### Exercise: finding a wanted maximum atomic spin moment among crystals that contain arsenic

The task is to find, among 11 crystals that contain arsenic, a crystal with a maximum atomic spin moment of 3.1 μB, within 0.2 μB. The maximum atomic spin moment is computed for one candidate after another, using PBE+U in VASP 6.6.1. We already know the volume per atom for every candidate from earlier calculations. They are collected in the following table.

```
candidate    structure  volume per atom (Å³)
SrEu2As4          Fdd2                 28.47
Cr3As2O8        P2_1/c                 13.68
Sr2GdAs6        P2_1/c                 27.22
GdAuAs2           Cmce                 21.14
Ca2CoAsO6         C2/m                 11.00
NiBiAsO5           P-1                 13.65
LiMnAsO5           P-1                 10.92
La3GdCu5As8       Amm2                 20.03
K3GdAs2S8         C2/c                 29.39
Co2NiAs2O8      P2_1/c                 12.22
Ca2GdPt3As3     I4_1md                 21.83
```

For crystals that contain arsenic, earlier results link the volume per atom to the maximum atomic spin moment. A larger volume per atom mostly comes with a larger maximum atomic spin moment. The search follows this trend. First we take SrEu2As4. Its maximum atomic spin moment is 6.7 μB. That value is too high. A smaller volume per atom should help, so we try Cr3As2O8 (13.68 Å³). The result is 3.8 μB. The last result lies above the target. We pick Ca2CoAsO6, since its volume per atom of 11.00 Å³ is smaller. Its result is 3.0 μB. That is close enough to 3.1 μB. This crystal is our answer.